Finding the share of Sb replaced by P that gives GaIn3Sb4 (Amm2) the wanted shear modulus

Let's find, for GaIn3Sb4 (Amm2), the share of Sb replaced by P at which the shear modulus is 22.43 GPa, allowing 0.40 GPa either way. The calculations are done with PBEsol in VASP. Here the choice is fixed in advance: a run is possible at 0, 25, 50, 75 and 100 % and at no other setting.

At 0 %, the first calculation comes out at 21.25 GPa. Because the first run used an extreme setting and undershot, every remaining candidate lies on the same side. Next up is 25 %, and it comes out at 22.18 GPa. And that does it. At 25 % the value is 22.18 GPa, close enough to 22.43 GPa, and it took two runs.